Pressure of Pd (Pm-3m) against volume per atom, aiming for a target value

For Pd (Pm-3m), at which volume per atom does the pressure come to 10.7 GPa within 1.0 GPa? This is settled by RPBE calculations in VASP 6.6.1. For reference, the available settings are 17.012, 18.492, 19.971 and 20.71 Å³, and no others.

A first calculation at 20.71 Å³ comes out at -8.7 GPa. Because a smaller volume means a higher pressure, and the current value is too low, 19.971 Å³ is the setting to try next. It gives -6.7 GPa. The change was in the right direction but too small, so 17.012 Å³, further along, is tried next. It gives 10.4 GPa. That is within the tolerance of the target, so the search stops here after three runs.